Out of 8 crystals of four elements, which one has a minimum direct gap of 0.45 eV within 0.06 eV? Candidates are calculated one at a time with PBEsol in VASP 6.6.1 to answer this. Here are the values of mean nearest-neighbour distance for the candidates, all from earlier calculations:

```
candidate    structure  mean nearest-neighbour distance (Å)
Al6Sb3As2P          Cm                                2.480
Y2ScInN4          R-3m                                2.339
ScTi2AuO6         Pmm2                                1.916
HfTiGe2O8           Pm                                1.814
Al2Ga2Sb3As       Fmm2                                2.544
Al3SbAsP            Cm                                2.437
AlGa2InSb4          Pm                                2.672
HfGeSn2As4          Cm                                2.504
```

For crystals of four elements, earlier results show that the minimum direct gap is mostly smaller where the mean nearest-neighbour distance is larger, so the search follows that trend. First up is Al3SbAsP, with a result of 0.77 eV. That is too high, so the next candidate should have a mean nearest-neighbour distance that is larger: HfGeSn2As4, with 2.504 Å. It gives 0.61 eV. Drawing a straight line through the two most recent results suggests a mean nearest-neighbour distance near 2.571 Å, so the next candidate is Al2Ga2Sb3As, with 2.544 Å, which yields 0.48 eV. That matches the target of 0.45 eV, and the search ends after three runs.